### Mg2GeSnN4 (Pc): adjusting biaxial strain in the (001) plane to obtain a required band gap

At which biaxial strain in the (001) plane does the band gap of Mg2GeSnN4 (Pc) reach 2.015 eV, within 0.010 eV? This is determined here through r2SCAN calculations in VASP. The structures used here are those obtained from an earlier relaxation with PBE. The runs were restricted to -1, 0, +1 and +2 %, and no other settings can be evaluated.

At 0 %, the initial calculation yields 2.125 eV. The value exceeds the target, and one run alone does not indicate the direction of change. A second run at +1 % yields 2.011 eV. With this result inside the tolerance, the search stops.